The transverse strain of AlInAsP (Pmm2) is to reach -0.55 %, within 0.06 %, by a suitable choice of strain along [100] under uniaxial stress. Calculations with PBEsol in SIESTA 5.4.2 find it. Runs are possible only at -2, -1, +1 and +2 %.

Run 1, at -2 %, gives 0.54 %. Because a crystal that is stretched in one direction usually shrinks across it, a result that is too high calls for -1 % next. It gives 0.27 %. A linear estimate gives about +2.0 %. The nearest setting that can be run is +2 %. It gives -0.56 %. This lies within the tolerance, so the search ends after three runs.